## Which biaxial strain in the (100) plane gives ThPt2Si2 (I4/mmm) the volume per atom we want?

For ThPt2Si2 (I4/mmm), the aim is a volume per atom of 16.96 Å³, within 0.03 Å³. The question is what biaxial strain in the (100) plane gets there, and PBEsol calculations in the unnamed code answer it. Runs are possible at -3.6, -2.4, -1.2 and 0 %, and at no other settings.

The first run, at 0 %, gives 17.60 Å³. It is well established that stretching a crystal usually gives it more volume. Given that the current value is too high, -1.2 % is the natural next choice, and it yields 17.39 Å³.

By a linear estimate from the last two runs, the target lies near -3.7 %. The run at -3.6 %, the nearest setting available, gives 16.97 Å³. That is within the tolerance, so the search ends after three runs.